This search determines which of 12 crystals of three elements reaches a Debye temperature of 192.4 K within 10.0 K. The Debye temperature is obtained with PET-MAD-S 1.6 in UPET, for one candidate per run.

Earlier calculations give the following values of mean nearest-neighbour distance for the candidates.

```
candidate     structure  mean nearest-neighbour distance (Å)
Ti7NbS8           P-6m2                                 2.49
Y4GaN5             R-3m                                 2.37
TaSi4C5            Imm2                                 1.91
Ti2AlGa            Pmmm                                 2.78
InAg2Sn            Cmmm                                 3.09
GePb3Se4          Pm-3m                                 3.04
SrW2O6             C2/m                                 1.97
BaSrCl4            Pmmn                                 3.05
Ti4GeC3           P-43m                                 2.11
WMoC             Pca2_1                                 2.10
InPtSn     half-Heusler                                 2.78
Si4GeSn3             Pm                                 2.48
```

Selection rule, valid for crystals of three elements: a larger mean nearest-neighbour distance mostly indicates a lower Debye temperature, according to earlier results.

1. Run 1, Y4GaN5: 517.4 K.
2. The value is too high. InAg2Sn, with its larger mean nearest-neighbour distance of 3.09 Å, is calculated next and yields 151.0 K.
3. From a linear estimate, the target corresponds to a mean nearest-neighbour distance near 3.01 Å. GePb3Se4, with 3.04 Å, is the nearest remaining choice and gives 199.8 K.

The search is complete: the crystal sought has been identified after three runs.